## Screening films with (11-20) faces for a given ionisation energy

This search runs through 12 films with (11-20) faces one at a time, calculating the ionisation energy with PBE in VASP, until one gives 6.07 eV within 0.07 eV. Known values of the band gap, from previous calculations, for all candidates:

| candidate | crystal structure | film | band gap (eV) |
|---|---|---|---|
| GeSn4C3(11-20) | P3m1 | 7.5 Å | 0.3 |
| MgCdS2(11-20) | P3m1 | 6.2 Å | 2.6 |
| Sc2Al5Ga3N10(11-20) | – | 8 Å, Sc at the surface | 2.2 |
| CdPbTeSe(11-20) | R3m | 4.4 Å | 2.0 |
| Ga2SiTe(11-20) | P3m1 | 4.1 Å | 1.4 |
| Zn2Hg2SeS3(11-20) | P3m1 | 10.2 Å | 1.2 |
| AlN(11-20) | P6_3/mmc | 9.9 Å | 2.0 |
| AlIn2As2P(11-20) | P3m1 | 6.3 Å | 0.6 |
| Mg3HgSeS3(11-20) | P3m1 | 8.3 Å | 2.0 |
| Na2BrCl(11-20) | R-3m | 10.4 Å | 3.8 |
| Zn4CdTe2S3(11-20) | R3m | 4.1 Å | 2.5 |
| MgAl2N2(11-20) | R-3m | 6.1 Å | 0.9 |

The search is guided by earlier results for films with (11-20) faces, in which a larger band gap mostly came with a higher ionisation energy.

The calculation for Sc2Al5Ga3N10(11-20) comes first and yields 4.32 eV. This is too low, so the next candidate has a larger band gap: Na2BrCl(11-20), with 3.8 eV. It gives 6.03 eV. This crystal is the one sought, and the search stops after two runs.